**Which biaxial strain in the (0001) plane gives AlInAsP (R3m) the minimum direct gap we want?**

At which biaxial strain in the (0001) plane does the minimum direct gap of AlInAsP (R3m) reach 0.794 eV, to within 0.020 eV? Calculations with PBEsol in VASP 6.6.1 can answer that. The calculations can only be run at a fixed set of settings: 0, +1, +2 and +3 %.

At 0 %, the starting point, the result is 1.164 eV. With the first run at a limit of the range and its value too high, the remaining candidates all lie on one side. Trying +2 % next gives 0.954 eV.

A linear estimate puts the target at about +3.5 %. With +3 % as the closest available setting, the calculation returns 0.798 eV. That meets the target: at +3 %, the value is 0.798 eV, after three runs in all.